### Effective hole mass of Li2TaCo3O8 (R-3m) as a function of strain along [0001] under uniaxial stress

Goal of this search: an effective hole mass of 2.79 mₑ for Li2TaCo3O8 (R-3m), with a tolerance of 0.03 mₑ. The setting varied is strain along [0001] under uniaxial stress. Calculations use PBEsol in VASP. We may pick from -2, -1, 0, +1 and +2 %. No other setting can be run.

At 0 %, the first run gives 2.68 mₑ. Too low, then. With one run, the direction is not yet clear. We try -1 % next and get 2.81 mₑ. That is close enough to 2.79 mₑ. The search stops after two runs. Between the runs, an interpolation puts exactly 2.79 mₑ at about -0.85 %.